The aim was to find the biaxial strain in the (0001) plane that brings the density of Ni3Pb2S2 (R-3m) to 8.41 g/cm³, within 0.01 g/cm³. The calculations used SevenNet-l3i5 in SevenNet. No setting other than -1.5, 0, +1.5 and +3 % is accessible to the calculations.

At +3 %, the first calculation gave 8.31 g/cm³. So far the result is too low. It is known that stretching a crystal usually lowers its density. The search therefore moves to +1.5 %. There the value is 8.41 g/cm³. This meets the tolerance. In total, the search required two runs.